**Which pressure gives the wanted volume per atom for Al3Ga4As6P (R3m)**

Target: a volume per atom of 20.914 Å³ for Al3Ga4As6P (R3m), within 0.080 Å³. The setting to vary is the pressure. All runs use PBEsol in VASP. Settings are fixed in advance. They are 0, 1.5, 3 and 6 GPa, and runs are possible at these only.

The search starts at 0 GPa. The result is 22.414 Å³.
So far the result is too high. Since pressure lowers the volume per atom, the search moves to 1.5 GPa. That run gives 21.975 Å³.
The last two runs define a straight line. It meets the target near 5.1 GPa. The run is made at 6 GPa, the nearest setting, and gives 20.883 Å³.
This lies within the tolerance. The search took three runs.